I am searching for the thickness of a film with (11-20) faces that brings the electron affinity of CdGeN2 (P3m1) to 5.08 eV, within 0.01 eV. Each run is a PBEsol calculation in VASP 6.6.1. I can only run the calculations at 4.9, 6.6, 8.2 and 9.8 Å.

The first run, at 8.2 Å, gives 4.93 eV. That falls short of the target. I needed a second point to see the direction and took 4.9 Å: 5.08 eV. That matches 5.08 eV within tolerance. Done.